At which share of Zn replaced by Mg does the refractive index of ZnS (wurtzite) reach 2.217, within 0.020? Calculations with PBEsol in VASP are used to answer this. Calculations are available at 0, 16.7, 50, 83.3 and 100 % and at no other settings.

At 0 %, the starting point, the result is 2.448.

The first run was placed at one end of the range of settings, and its result came out too high. Only settings on one side are left to try, so the search moves to 50 %, which gives 2.228. Since this falls within the tolerance, the search is complete.